Which of 10 films that contain aluminium had an ionisation energy of 4.92 eV, within 0.03 eV? To find out, we calculated the ionisation energy of one candidate at a time, using PBE+D3 in VASP 6.6.1. All structures had been relaxed with PBEsol before we ran the calculations described here. Earlier calculations had given us the band gap for each candidate. The table below lists them.

\begin{tabular}{lrrr}
\hline
candidate & crystal structure & film & band gap (eV) \\
\hline
AlGaBP3(010) & Imm2 & 7.2 Å & 0.19 \\
AlGa2Sb3(010) & Imm2 & 19.5 Å & 0.51 \\
AlGaInN3(100) & P2\_1 & 14.7 Å & 1.47 \\
Al4GaAs5(100) & I-4 & 13.5 Å & 0.58 \\
Al2B2PN3(010) & Cm & 6.7 Å & 1.68 \\
Al2O3(100) & C2/m & 5.7 Å & 4.25 \\
AlBP2(11-20) & R3m & 8.8 Å & 0.45 \\
AlGaPN(11-20) & P3m1 & 8.7 Å & 0.84 \\
GaAlAs2(11-20) & R3m & 12.1 Å & 0.93 \\
Al3As2P(100) & I-4m2 & 4.0 Å & 1.93 \\
\hline
\end{tabular}

Among films that contain aluminium, a larger band gap had mostly gone together with a higher ionisation energy in earlier results. This pattern helped us decide which candidate to try. Our first calculation was for AlGa2Sb3(010), which gave 4.56 eV. The result was below the target. We therefore picked GaAlAs2(11-20), with a larger band gap of 0.93 eV, and got 5.12 eV. A straight line through the last two results put the target at a band gap of about 0.78 eV. Of the candidates left, AlGaPN(11-20) came nearest (0.84 eV), and it gave 4.97 eV. We were above the target. Following the rule of thumb, we tried Al4GaAs5(100), whose band gap of 0.58 eV is smaller. The result was 4.92 eV. Its result fell within the tolerance of the target, and we ended the search after four runs.